Screening crystals of space group P2_1/m for a target band gap

The task is to find a crystal with a band gap of 1.7 eV among 10 crystals of space group P2_1/m. A result within 0.1 eV counts. We run PBEsol in GPAW 26.7.0, one candidate at a time. Before we start, here is the formation energy of each candidate, taken from earlier calculations.

| candidate | formation energy (eV/atom) |
|---|---|
| MgCd3S4 | -0.78 |
| AuSn | -0.20 |
| Cs2HfS3 | -1.48 |
| Sn2PbO3 | -1.28 |
| Ta2Se3 | -0.80 |
| HfPt2Si | -0.84 |
| SrSn2O3 | -1.76 |
| Zr2TiN3 | -1.90 |
| BaTiAl2O6 | -2.78 |
| TiPdSi2 | -0.55 |

For crystals of space group P2_1/m, past results show a trend. When the formation energy is higher, the band gap is mostly smaller. We let this guide the search.

1. Candidate one is TiPdSi2, with a result of 0.0 eV.
2. Since the value is too low, a crystal with a lower formation energy is chosen next. This is BaTiAl2O6, with -2.78 eV/atom, and it gives 1.7 eV.

This crystal is the one we were looking for.